Adjustment of the volume per atom of Al6GaSbAs6 (R3m) by variation of biaxial strain in the (0001) plane

The target is a volume per atom of 24.28 Å³ ± 0.03 Å³ for Al6GaSbAs6 (R3m). The biaxial strain in the (0001) plane is varied, and each setting is evaluated with PBE in VASP. No settings other than -1.5, -1, -0.5 and 0 % are accessible in the calculations.

At 0 %, the first calculation yielded 24.48 Å³.

Because stretching a crystal usually gives it more volume, a result that is too high indicates on which side the next setting lies. -0.5 % was therefore run, giving 24.29 Å³. The required value of 24.28 Å³ is reproduced within the tolerance. No further settings were tried.